To find the pressure at which the mean nearest-neighbour distance of CoSe (NiAs type) is 2.4091 Å, within 0.0020 Å, I ran a series of calculations with vdW-DF-C09 in SIESTA. The settings open to us are 0, 2, 4 and 8 GPa, and no other values can be run.

To begin with I tried 0 GPa, which gave 2.4526 Å. Since the value was too high and pressure usually brings the atoms closer together, the sensible next step was 4 GPa. It gave 2.4291 Å. A straight line through the last two runs reaches the target at about 7.4 GPa, and the nearest setting available is 8 GPa, which gave 2.4104 Å. Since this lies within the tolerance, the search was complete after three runs.